**How I found the strain along [010] under uniaxial stress for a chosen volume per atom in Ta2O5 (Pmmn)**

Here the goal is a volume per atom of 13.948 Å³ for Ta2O5 (Pmmn), to within 0.006 Å³, by adjusting the strain along [010] under uniaxial stress. I did the calculations with PBEsol in VASP. I can only run the calculations at 0, +0.75, +1.5 and +2.25 %, so the answer has to come from one of those settings.

I started at 0 % and got 13.822 Å³. The result so far is too low, and stretching a crystal usually gives it more volume. That points to +0.75 %, and the run there gave 13.866 Å³. A straight line through the last two runs reaches the target at about +2.15 %. The nearest setting I can use is +2.25 %, which gives 13.950 Å³. That falls inside the tolerance, and the search took three runs in total.